## Which of the crystals that contain palladium has the wanted effective electron mass

Among 8 crystals that contain palladium, we search for an effective electron mass of 0.48 mₑ, with a tolerance of 0.02 mₑ. The effective electron mass is calculated for one candidate after another, with PBEsol in FLEUR MaX-R8.1.

Below is the band gap of each candidate. These numbers are from earlier calculations.

```
candidate	structure	band gap (eV)
CsRbPdCl6	F-43m	1.3
ZrPdGe	half-Heusler	0.7
HfPdGe	half-Heusler	0.6
TiPdGe	half-Heusler	0.7
ZrPdSn	half-Heusler	0.5
CsKPdF6	F-43m	2.3
HfPdSn	half-Heusler	0.4
TiPdSn	half-Heusler	0.5
```

I used a trend from earlier results for crystals that contain palladium. In these, a larger band gap mostly comes with a larger effective electron mass.

First we calculate HfPdGe. It gives 0.63 mₑ. That value is too high. We move to a smaller band gap and take ZrPdSn, whose band gap is 0.5 eV. The result is 0.52 mₑ. The value is too high, so the next crystal needs a smaller band gap. We try HfPdSn (0.4 eV) and get 0.49 mₑ. That matches the target of 0.48 mₑ within the tolerance. The search ends with this crystal.